Among 13 crystals of three elements, which one reaches a mean nearest-neighbour distance of 2.64 Å, to within 0.03 Å? Candidates are calculated one by one with SevenNet-l3i5 in SevenNet.

The candidates and their known mean atomic masses are:

```json
[
  {"candidate": "Ni2Cu2Ru (C2/m)", "mean atomic mass (u)": 69.11},
  {"candidate": "In4As3P (Cm)", "mean atomic mass (u)": 89.38},
  {"candidate": "CoPtB2 (Amm2)", "mean atomic mass (u)": 68.91},
  {"candidate": "MnMoN2 (P-6m2)", "mean atomic mass (u)": 44.73},
  {"candidate": "Mg2Sn2As3 (R3m)", "mean atomic mass (u)": 72.97},
  {"candidate": "Au8Sb3As (P4mm)", "mean atomic mass (u)": 168.00},
  {"candidate": "Ru2Bi2O7 (Fd-3m)", "mean atomic mass (u)": 66.55},
  {"candidate": "ZrTiO4 (P4/mmm)", "mean atomic mass (u)": 33.85},
  {"candidate": "TiCd2O4 (Pbam)", "mean atomic mass (u)": 48.10},
  {"candidate": "HfCrSb2 (P-3m1)", "mean atomic mass (u)": 118.50},
  {"candidate": "NaLiTe2 (P3m1)", "mean atomic mass (u)": 71.28},
  {"candidate": "CaHF (half-Heusler)", "mean atomic mass (u)": 20.03},
  {"candidate": "In3BN4 (P3m1)", "mean atomic mass (u)": 51.41}
]
```

Earlier results for crystals of three elements show that those with a higher mean atomic mass mostly have a larger mean nearest-neighbour distance. This guides the choice of the next candidate. I start with MnMoN2, which gives 2.11 Å. That is too low, so the next candidate should have a higher mean atomic mass: HfCrSb2, with 118.50 u. It gives 2.77 Å. A straight line through the last two results puts the target at a mean atomic mass of about 103.97 u. Of those left, In4As3P comes nearest (89.38 u). It gives 2.63 Å. The search is complete after three runs, since this crystal is the one that was looked for.